We determine the pressure for which the maximum zone-centre phonon frequency without LO shift of YAgO2 (P6_3/mmc) comes to 677 cm⁻¹, within 5 cm⁻¹, by a sequence of calculations with PBEsol in VASP. At settings other than 0, 4, 8, 12 and 16 GPa, no runs could be done.

The calculation at 16 GPa serves as a starting point and gives 747 cm⁻¹. The value from the first run is too high, and that run used the extreme setting. Accordingly, the search continues on the one remaining side with 8 GPa, which gives 705 cm⁻¹.

A linear estimate from the last two results places the target near 2.7 GPa. The run is made at 4 GPa, the closest available setting, and yields 680 cm⁻¹. The deviation from the target is now within the tolerance, and the search is concluded.

The runs described above are listed below in the order in which they were carried out.

<table>
<tr><th>pressure (GPa)</th><th>max. phonon at Γ, no LO shift (cm⁻¹)</th></tr>
<tr><td>16</td><td>747</td></tr>
<tr><td>8</td><td>705</td></tr>
<tr><td>4</td><td>680</td></tr>
</table>